### Finding the biaxial strain in the (110) plane at which ZnSe (zinc blende) reaches a target longitudinal speed of sound

For ZnSe (zinc blende), the question was which biaxial strain in the (110) plane would bring the longitudinal speed of sound to 4.30 km/s, within 0.01 km/s. Runs with PBEsol in Quantum ESPRESSO were made to settle it. Runs could be carried out only at 0, +1, +2 and +3 %, so the search was restricted to these settings.

Starting at 0 %, we found 4.40 km/s. With the first run at the end of the available range and its result too high, every remaining candidate lay on one side. We took +2 % next and obtained 4.30 km/s. With the result inside the tolerance around the target of 4.30 km/s, the search finished after two runs.